## How the strain along [001] under uniaxial stress must be set to reach the wanted density in Co2Ni (Cm)

Which strain along [001] under uniaxial stress gives Co2Ni (Cm) a density of 9.41 g/cm³, within 0.01 g/cm³? Runs with PBEsol in VASP settle this. We may carry out runs at 0, +1, +2 and +3 % and at no intermediate or additional settings.

Starting at 0 %, the calculation gives 9.45 g/cm³. The value so far is too high. Since stretching a crystal usually lowers its density, the next setting to try is +2 %, which gives 9.37 g/cm³. A straight line through the two latest results meets the target near +1.0 %, so the next run is at +1 %: 9.41 g/cm³. This falls within the tolerance, which ends the search.